**Locating the shear strain between [001] and [010] at which Ga2In4As3P3 (Cm) reaches a target minimum direct gap**

Ga2In4As3P3 (Cm): the shear strain between [001] and [010] is sought at which the minimum direct gap equals 0.91 eV within 0.01 eV. Runs use HSE06+D3(BJ) in VASP. Before these calculations, all structures had been relaxed with r2SCAN. The available settings are limited to 0, +1.8, +3.6 and +5.4 %.

The first run, at +3.6 %, gives 0.96 eV. The result exceeds the target, but one point does not fix the direction. Second run at +5.4 %: 0.91 eV. The run at +5.4 % meets the target of 0.91 eV with 0.91 eV, after two runs.